Among 12 crystals of space group Pm-3m, one with a longitudinal speed of sound of 4.68 km/s within 0.10 km/s is sought. PET-OMat-S calculations in UPET 0.3.1, one candidate at a time.

Each candidate's mean nearest-neighbour distance is already known from earlier calculations:

| candidate | mean nearest-neighbour distance (Å) |
|---|---|
| Ge4SeS3 | 2.75 |
| Al4As3P | 2.62 |
| K8SeS3 | 3.26 |
| Ca3TaO4 | 2.35 |
| Sc3AlSi | 2.69 |
| La3InB | 2.89 |
| Sc3AlGe | 2.72 |
| ScHfCo2 | 2.70 |
| Li8Te3S | 2.64 |
| Ca3SeC | 2.68 |
| Sc3AlC | 2.44 |
| K3TeF | 2.89 |

The search is guided by earlier results for crystals of space group Pm-3m: where the mean nearest-neighbour distance is larger, the longitudinal speed of sound is mostly lower.

Starting with Al4As3P: longitudinal speed of sound 5.83 km/s. The value is above the target, so the next candidate has a larger mean nearest-neighbour distance. This is La3InB (2.89 Å), which gives 3.34 km/s. A straight line through the last two results gives a mean nearest-neighbour distance of about 2.74 Å. The nearest candidate left, Ge4SeS3 with 2.75 Å, gives 4.65 km/s. Match found after three runs: this crystal meets 4.68 km/s within tolerance.